# Picking one of the crystals that contain selenium by its formation energy

The goal is a formation energy of −0.480 eV/atom, within 0.020 eV/atom. The candidates are 12 crystals that contain selenium. We compute them one by one using PET-OMAD-S in UPET 0.3.1. The mean atomic mass is available for all candidates. Here are the values:

```
candidate            mean atomic mass (u)
ZnPbSeS (P3m1)                      95.90
Pb2TeSe (R-3m)                     155.24
BeSe (zinc blende)                  43.99
Cd4SeS3 (Amm2)                      78.10
ScGe2Sb3Te4Se4 (Cm)                 98.70
Cd2PbSe3 (P3m1)                    111.49
AlTlSe2 (I4/mcm)                    97.33
BiSbSe3 (Immm)                     113.53
GaInSe2 (I4/mcm)                    85.62
ZnCdSe2 (P3m1)                      83.93
Cd3Hg3SeS5 (P3m1)                   98.19
Y2MgSe4 (spinel)                    74.00
```

Here is a rule of thumb for crystals that contain selenium. When the mean atomic mass is higher, the formation energy is mostly higher, too. Earlier results support this, and we use it to choose. We start with BiSbSe3. The result is −0.133 eV/atom. That is too high. So we want a crystal whose mean atomic mass is lower. We take GaInSe2, with a mean atomic mass of 85.62 u. It gives −0.470 eV/atom. GaInSe2 meets the target. It gives −0.470 eV/atom. The search took two runs.